Goal: find which of 15 crystals that contain lutetium comes to a band gap of 1.01 eV, within 0.20 eV. I ran PBE in VASP, one candidate after another.

I had the mean atomic mass for every candidate beforehand. Here it is:

| candidate | structure | mean atomic mass (u) |
|---|---|---|
| LuZrAu4 | C2/m | 176 |
| RbLuSO | R3m | 77 |
| LuScSe3 | R-3c | 91 |
| LuYGa2O6 | P4/mmm | 50 |
| LuSc3O6 | R3 | 41 |
| LuYAl2O6 | Pm | 41 |
| LaLuSc2O6 | R32 | 50 |
| Lu2GaInSe6 | P-3m1 | 101 |
| LuAg2 | I4/mmm | 130 |
| LuAl2BiO6 | R32 | 53 |
| LuAuSn | half-Heusler | 164 |
| LuGaAg2O4 | C2/m | 66 |
| LuRe2SiC | Cmcm | 117 |
| LuScAl2O6 | P4/mmm | 37 |
| LuCo4Ni | P-6m2 | 78 |

In earlier results for crystals that contain lutetium, the band gap is mostly smaller when the mean atomic mass is higher. This trend guides the choice.

I started with LuScAl2O6, which gives 1.81 eV.

Since the result is above the target, I picked LuGaAg2O4, with a higher mean atomic mass of 66 u. Its result is 1.04 eV.

That matches the target of 1.01 eV within the tolerance, so this crystal is the one, found after two runs.